### Which share of Te replaced by Se brings the lattice parameter a of HfVTe2S2 (single layer) to its target value

For HfVTe2S2 (single layer) we set out to find the share of Te replaced by Se at which its lattice parameter a reaches 3.5369 Å, within 0.0040 Å, by calculation with SevenNet-l3i5 in SevenNet. Only the settings 0, 25, 50, 75 and 100 % were available for runs, and no values between them have been computed.

A first run at 25 % yielded 3.5688 Å. The result lay too high. To learn which way to move, we ran a second calculation at 0 %, giving 3.5892 Å. A linear estimate from the latest two points places the target at roughly 64 %, and the run at the nearest setting, 75 %, returned 3.5368 Å. The result matches the target of 3.5369 Å within the tolerance, and with three runs made the search was finished.